The task was to set the biaxial strain in the (0001) plane so that BN (P6_3/mmc) had a density of 2.08 g/cm³, within 0.01 g/cm³. Calculations with rVV10 in the unnamed code answered it. The answer had to come from runs at 0, +1.2, +2.4 and +3.6 %. Those were the only settings allowed.

First we tried 0 %. That gave 2.25 g/cm³. Stretching a crystal usually lowers its density. The value so far was too high, so this fixed the side to search. We ran +1.2 % and obtained 2.19 g/cm³. A straight line through the last two runs reached the target at about +3.4 %. The nearest available setting was +3.6 %. It gave 2.08 g/cm³. This was within the tolerance. The search stopped.